The question here is which of 13 crystals of four elements has a degree of spin polarisation near the Fermi level of 83.6 %, within 4.0 %. The degree of spin polarisation near the Fermi level was calculated with r2SCAN+rVV10 in VASP, for one candidate at a time. All structures were taken from an earlier relaxation with PBEsol.

We list below the mean atomic mass of all candidates, which is known beforehand.

| candidate | structure | mean atomic mass (u) |
|---|---|---|
| FeRuBi2O6 | R3 | 67.1 |
| Cs2LiMnF6 | Fm-3m | 44.2 |
| Fe2Co2Ni3Pd | Pmm2 | 64.0 |
| HfTi2CrN4 | Cmmm | 47.8 |
| SrRu2PbO6 | I-42m | 59.3 |
| Sr2HfRuO6 | P4/mmm | 55.1 |
| MnFe2PtGe2 | P3m1 | 84.5 |
| MnFeCoNi | Pmm2 | 57.1 |
| FeNi5PdRe | P4/mmm | 80.2 |
| MnAgPtPb | F-43m | 141.3 |
| MnAgPtSn | F-43m | 119.1 |
| Al4CoNiPt2 | I4mm | 77.0 |
| SrNdV2O5 | P4/mmm | 46.0 |

Earlier results for crystals of four elements show that those with a higher mean atomic mass mostly have a lower degree of spin polarisation near the Fermi level. We use this to guide the choice of candidates.

We started with HfTi2CrN4, which gives 4.4 %.

Since the result is too low, we moved to a lower mean atomic mass and calculated Cs2LiMnF6 (44.2 u), obtaining 100.0 %.

Since the result is too high, we moved to a higher mean atomic mass and calculated SrNdV2O5 (46.0 u), obtaining 83.1 %.

This crystal is the one we were looking for, and the search ends here.